This section locates the strain along [110] under uniaxial stress at which the calculated mean nearest-neighbour distance of NaGe5 (P-42_1m) equals 2.5147 Å, within 0.0010 Å. All runs use LDA in VASP. No setting other than -2, -1, 0, +1 and +2 % can be sampled.

We start at 0 % and obtain 2.5270 Å. -2 % is chosen next because the value is too high and stretching a crystal usually moves its atoms apart. This run gives 2.5154 Å. This value falls inside the tolerance, which concludes the search.